## Screening crystals of three elements to match a target density

In this example we had 9 crystals of three elements and wanted to find one with a density of 4.80 g/cm³, within 0.10 g/cm³. We calculated the density with r2SCAN in the unnamed code, one candidate at a time. To guide the search, we used the mean atomic mass, which was already known for all candidates. The table below gives it.

```
candidate            mean atomic mass (u)
SiGe2Sn (Pmm2)                      73.01
ScInN2 (P4/nmm)                     46.95
WMoC (I-4m2)                        97.27
Si2SnC (Pmn2_1)                     46.72
VSbO4 (I-4m2)                       39.45
Nb2Al3Cu (P6_3/mmc)                 55.05
AlNiCu2 (F-43m)                     53.19
TlCu2Se2 (I4/mmm)                   97.88
Al2CuAg (P-6m2)                     56.34
```

Our choice was guided by earlier results for crystals of three elements. In those, a higher mean atomic mass had mostly come with a higher density.

We began with TlCu2Se2 and obtained a density of 7.64 g/cm³.

This was too high, so next we chose a crystal with a lower mean atomic mass: SiGe2Sn, whose mean atomic mass is 73.01 u. It gave 4.86 g/cm³.

This crystal met the target of 4.80 g/cm³ within the tolerance, so we stopped.